This memo records a search for the biaxial strain in the (100) plane at which LiMoPO5 (Pnma) has a density of 4.09 g/cm³, within 0.01 g/cm³, using LDA in the unnamed code. The set of permitted settings is -0.5, 0, +0.5 and +1 %. Runs outside this set are not possible.

At -0.5 %, the first result is 4.16 g/cm³. Stretching a crystal usually lowers its density. With the value too high, this points to +0.5 % as the next setting. Result: 4.09 g/cm³. The result meets the target of 4.09 g/cm³ within tolerance. The search ends after two runs.